The task is to find the pressure at which AgPbBrO (P4/nmm) has a lattice parameter c of 12.49 Å, within 0.06 Å. Each trial is an rVV10 calculation in the unnamed code. The calculations can be carried out only at the following settings: 0, 1, 2, 3 and 4 GPa.

At 1 GPa the calculation gives 12.82 Å.

As the current value is too high and pressure usually shortens the lattice parameters, the search moves to 3 GPa. This gives 12.27 Å.

A straight line through the last two runs reaches the target at about 2.2 GPa. The nearest available setting is 2 GPa, which gives 12.52 Å.

This is within the tolerance, so the search stops here.